The Fermi velocity was to come to 5.4 ×10⁵ m/s, within 0.3 ×10⁵ m/s, for one of 8 crystals of space group I4/mmm. The candidates were calculated singly with AM05 in Quantum ESPRESSO 7.5. Relaxation of the structures had been done with PBEsol, ahead of the calculations listed here.

The candidates, with their mean atomic mass as already known:

| candidate | mean atomic mass (u) |
|---|---|
| AgPd3 | 106.78 |
| RbI3 | 116.54 |
| In3Sn | 115.79 |
| Pt2Si | 139.41 |
| TaPd3 | 125.05 |
| RbBr3 | 81.30 |
| CuPd3 | 95.70 |
| Au3Sn | 177.41 |

Previous results for crystals of space group I4/mmm indicated that the Fermi velocity mostly rose with the mean atomic mass, those with a higher mean atomic mass having a higher Fermi velocity. The search followed this. First, RbI3 was calculated: 4.9 ×10⁵ m/s. This was too low, so a crystal with a higher mean atomic mass came next: TaPd3, whose mean atomic mass was 125.05 u. It gave 5.4 ×10⁵ m/s. The target was met by TaPd3, at 5.4 ×10⁵ m/s, after two runs.